At which biaxial strain in the (001) plane does the phonon-limited hole mobility at 300 K in the strained plane of ZnSe (zinc blende) reach 129.3 cm²/(V s), within 3.0 cm²/(V s)? PBEsol calculations in Quantum ESPRESSO answer this. The mobility also draws on other calculations: HSE06 bands from VASP, and GGA electron–phonon couplings from Quantum ESPRESSO. The entries for this crystal cover -2.4, -1.6, -0.8 and 0 % and no other settings.

First run: 0 %, giving 77.0 cm²/(V s). A value below the target at the end of the range leaves only one direction open. The run with -0.8 % comes next and gives 89.2 cm²/(V s). The change was in the right direction but too small. A run further on, at -1.6 %, gives 112.2 cm²/(V s). Drawing a straight line through the last two runs puts the target near -2.19 %. The closest available setting is -2.4 %, which gives 131.4 cm²/(V s). This satisfies the tolerance. No more settings are tried.